For SrF2 (fluorite), the biaxial strain in the (001) plane giving a mean nearest-neighbour distance of 2.443 Å, within 0.001 Å, is located through LDA calculations in ABINIT. The available settings are limited to -2.25, -1.5, -0.75 and 0 %. No other values can be run.

Run 1 is at 0 %: 2.450 Å. The value is too high. Since stretching a crystal usually moves its atoms apart, the next run uses -0.75 %, which gives 2.443 Å. With this result inside the tolerance, the search ends. It took two runs.